Screening of crystals that contain aluminium by minimum direct gap

To find which of 12 crystals that contain aluminium has a minimum direct gap of 0.87 eV within 0.04 eV, calculations with rev-vdW-DF2 in VASP were carried out candidate by candidate. The following table gives the formation energy of the candidates, taken from earlier calculations.

```
candidate	formation energy (eV/atom)
KNaAl2Te4 (I422)	-0.742
AlBN2 (Pmma)	-0.919
AlIn7Te8 (Cm)	-0.294
AlB3P2N2 (Cm)	-0.524
AlB3P4 (Pmm2)	0.075
Al2B3PN4 (Cm)	-0.794
AlGa5As6 (P3m1)	-0.343
AlB7As8 (Pmm2)	0.506
AlIn7Se8 (Cm)	-0.510
AlIn7S8 (Cm)	-0.647
Al8Se7S (Pm)	-0.768
AlIn2Se3 (P1)	-0.583
```

Earlier results for crystals that contain aluminium show that those with a higher formation energy mostly have a smaller minimum direct gap. This relation was used to guide the choice of candidates.

For AlIn7Se8, the first candidate, the calculation gave 0.38 eV. As the value fell short of the target, Al2B3PN4, whose formation energy is lower at -0.794 eV/atom, was calculated next and gave 1.23 eV. The two most recent results, joined by a straight line, point to a formation energy of roughly -0.674 eV/atom. AlIn7S8, with -0.647 eV/atom, is the nearest remaining candidate, and its calculation gave 0.86 eV. At 0.86 eV, the result for AlIn7S8 meets the target, and the search was concluded after three runs.